Selection of crystals that contain indium by mean nearest-neighbour distance

The target is a mean nearest-neighbour distance of 2.75 Å, with a tolerance of 0.03 Å. The candidates are 15 crystals that contain indium. The mean nearest-neighbour distance comes from WC calculations in GPAW 26.7.0, one crystal at a time. For all candidates, the mean atomic mass is known in advance. It is listed here.

```
candidate              mean atomic mass (u)
GaIn2Sb3 (Imm2)                         111
GaInN2 (P3m1)                            53
GaInSb2 (R3m)                           107
In4SbP3 (P-43m)                          84
GaIn3SbAs3 (Pm)                          95
Al2Ga3InN6 (P-4m2)                       38
InCuSn (half-Heusler)                    99
HfInAu (half-Heusler)                   163
MgIn (CsCl type)                         70
In2CuAgS4 (I-4)                          66
YInN2 (R-3m)                             58
GaIn3Sb2As2 (Cm)                        101
InFe6Si (R-3m)                           60
Lu3InN (Pm-3m)                          131
GaInO3 (P6_3/mmc)                        47
```

Earlier results for crystals that contain indium show that a higher mean atomic mass mostly goes with a larger mean nearest-neighbour distance. This guides the choice of candidates.

1. First candidate: InFe6Si, with a mean nearest-neighbour distance of 2.38 Å.
2. The value falls short. Moving to a higher mean atomic mass, the next candidate is GaIn3Sb2As2 (101 u). It gives 2.60 Å.
3. Linear estimate from the last two results: mean atomic mass of about 129 u. Nearest remaining candidate: Lu3InN, at 131 u. Result: 2.50 Å.
4. The result for Lu3InN moved away from the target, against the rule of thumb. The mean atomic mass is not all that counts. With the value below the target, HfInAu is chosen for its higher mean atomic mass of 163 u. Its result is 2.77 Å.

This crystal is the one sought. The search ends.